Candidates are taken from 13 crystals that contain cadmium and calculated one by one with MACE 0.3.16 at the MACE-MPA-0 level, until one has an elastic constant C11 within 5 GPa of 101 GPa.

Values of the mean nearest-neighbour distance, known from earlier calculations, are:

```
candidate	structure	mean nearest-neighbour distance (Å)
ZnCdO2	P3m1	2.05
MnCdS2	R-3m	2.66
Mg2ZnCdSe4	R-3m	2.75
Cs2Cd3SeN2	P6/mmm	2.62
Mg3Cd2Te2Se3	R3m	2.69
Mn3CdTe4	P-3m1	2.92
Li2Ta2CdO7	I4/mmm	2.05
ZnCd5Se4S2	R3	2.54
Be4CdTeS4	R3m	2.18
AlInCdO4	R3m	2.02
ScInCdO4	R3m	2.14
Mg2Zn3CdSe6	P3m1	2.53
CdAu2Pt2Ge	P-6m2	2.73
```

Earlier results for crystals that contain cadmium show that those with a larger mean nearest-neighbour distance mostly have a lower elastic constant C11. This guides the choice of candidates.

Candidate 1: ZnCdO2, result 139 GPa. The value is too high. Be4CdTeS4, whose mean nearest-neighbour distance is larger at 2.18 Å, is calculated next and gives 103 GPa. The crystal sought has been found, after two runs.